The band gap of ZnPbSe2 (P3m1) as a function of pressure

The aim is to find the pressure that brings the band gap of ZnPbSe2 (P3m1) to 0.577 eV, within 0.020 eV. Each run is a PBE calculation in VASP. For reference, the available settings are 0, 1, 2 and 4 GPa, and no others.

At 0 GPa, the first calculation yields 0.747 eV.

A value above the target at the outermost setting leaves settings on one side only. The next, 2 GPa, yields 0.544 eV.

Since the runs at 0 GPa and 2 GPa bracket the target, we try 1 GPa, which lies between them. The result is 0.639 eV.

Neither 1 GPa nor 2 GPa gives a result within the tolerance, although the target of 0.577 eV lies between them and they are neighbours. The closer of the two is 2 GPa, at 0.544 eV. Linear interpolation puts the target at about 1.7 GPa.